The aim is to find which of 11 crystals that contain cadmium has a band gap of 0.793 eV to within 0.050 eV. Candidates are taken one at a time and calculated with LDA (VWN) in FLEUR. All structures used here were first relaxed with PBEsol.

Below are the candidates together with their known mean atomic mass.

```
candidate   structure  mean atomic mass (u)
SrCdCuPd        F-43m                  92.5
CdHgO2         P4/mmm                  86.2
CdPbSb4O12      P-31m                  55.5
ZnCd3Se2S2       Cmm2                  78.1
Cr2CdSe4       spinel                  76.0
CaCd2As2        P-3m1                  82.9
Eu2ZnCd        P4/mmm                 120.4
ZnCdSnO4         Imma                  51.5
MgCd2S3          P3m1                  57.6
MgCdSe2          R-3m                  73.7
CdSnTe2          R-3m                 121.6
```

In crystals that contain cadmium, as earlier results show, the band gap mostly decreases as the mean atomic mass becomes higher. This served as our guide in the search.

The first candidate is CdHgO2, and its band gap comes out as 0.000 eV. To bring the value up, we take CdPbSb4O12, which has a lower mean atomic mass (55.5 u). This gives 1.757 eV. A straight-line estimate through the latest two results gives a mean atomic mass of about 72.3 u. Of the candidates not yet calculated, MgCdSe2 lies nearest, at 73.7 u, and yields 0.443 eV. The last result falls short, so we go to MgCd2S3, where the mean atomic mass is lower (57.6 u). The calculation gives 1.367 eV. It is worth recording how this search ended. The runs completed so far, read alongside the search rule, indicate that the crystal we are looking for should have a mean atomic mass between 57.6 u and 73.7 u. None of the remaining candidates lies in that window, so the search closes without a result. Of the crystals computed, MgCdSe2 came closest, with 0.443 eV.